Finding the biaxial strain in the (001) plane that gives Ti2NiPtSi4 (Pm) a target density

At what biaxial strain in the (001) plane does Ti2NiPtSi4 (Pm) reach a density of 6.820 g/cm³, to within 0.006 g/cm³? To find out, we run LDA calculations in VASP at several settings. The set of settings that can be run is fixed to -1, -0.5, 0, +0.5 and +1 %.

We start at -0.5 % and get 6.802 g/cm³.

The result so far is too low. Since stretching a crystal usually lowers its density, the next run moves to -1 %, which gives 6.833 g/cm³.

The search ends without a match. The target 6.820 g/cm³ lies between the results for -1 % and -0.5 %, which are neighbouring settings, but neither result is within the tolerance. The closest is -1 %, with 6.833 g/cm³. A straight line between the two results reaches the target at about -0.79 %.